The question here is which of 13 crystals that contain oxygen has a longitudinal speed of sound of 3.157 km/s, within 0.200 km/s, where the longitudinal speed of sound is calculated with SevenNet-l3i5 in SevenNet one candidate at a time.

For guidance, the table below gives the known mean atomic mass of each candidate.

```
candidate	structure	mean atomic mass (u)
BaSrLa2Cu2B2O10	P4	45.08
La2LuAlO6	R-3	57.58
MgZnGe2O6	R3	33.09
SbNO	I2_12_12_1	50.59
BaSrPb2O6	P4/mmm	73.53
Al4GeO8	C2/m	23.73
Sc2GaInO6	R3	37.04
ScGaO3	C2/m	32.54
HfGeO4	Pc	52.52
MgZnRh4O8	F-43m	44.95
NaAuO	P4/mmm	78.65
Sc4Se3O3	R32	46.47
CdO	P6_3mc	64.20
```

Among crystals that contain oxygen, a higher mean atomic mass has mostly gone together with a lower longitudinal speed of sound in earlier results. We use this to choose the next candidate.

A first calculation for Sc2GaInO6 gives a longitudinal speed of sound of 7.103 km/s. That is too high, so a crystal with a higher mean atomic mass is next: NaAuO, whose mean atomic mass is 78.65 u. It gives 3.295 km/s. With this result the search is complete, as this crystal is the one we set out to find.